The target is an elastic constant C11 of 329 GPa, within 10 GPa. The candidates are 13 crystals that contain phosphorus. Each run uses PBEsol in VASP 6.6.1 on one candidate. Previous calculations provide the formation energy of all candidates. The table below lists them.

```json
[
  {"candidate": "K4ZnAsP (R3m)", "formation energy (eV/atom)": -0.40},
  {"candidate": "Al5BiP4 (I-4)", "formation energy (eV/atom)": -0.40},
  {"candidate": "AlGa2SbP2 (I-4m2)", "formation energy (eV/atom)": -0.30},
  {"candidate": "Be2SiSnP4 (I-4)", "formation energy (eV/atom)": -0.29},
  {"candidate": "SrZn2P2 (P-3m1)", "formation energy (eV/atom)": -0.70},
  {"candidate": "Li2P2C (I4/mmm)", "formation energy (eV/atom)": 0.04},
  {"candidate": "TiCoP (half-Heusler)", "formation energy (eV/atom)": -1.10},
  {"candidate": "Al5As4P (I-4m2)", "formation energy (eV/atom)": -0.46},
  {"candidate": "BaBe2P2 (I4/mmm)", "formation energy (eV/atom)": -0.76},
  {"candidate": "Al3In2As3P2 (R3m)", "formation energy (eV/atom)": -0.35},
  {"candidate": "ZnCuP (half-Heusler)", "formation energy (eV/atom)": -0.09},
  {"candidate": "Rb4HgP2 (R-3m)", "formation energy (eV/atom)": -0.35},
  {"candidate": "V6PN2 (P-31m)", "formation energy (eV/atom)": -0.80}
]
```

Within crystals that contain phosphorus, the elastic constant C11 is mostly lower where the formation energy is higher. This rule from earlier results directs the search.

Candidate 1 is SrZn2P2, with an elastic constant C11 of 147 GPa.

This is below the target. The next crystal is TiCoP, whose formation energy of −1.10 eV/atom is lower. It gives 334 GPa.

This is within the tolerance. This crystal is the one sought.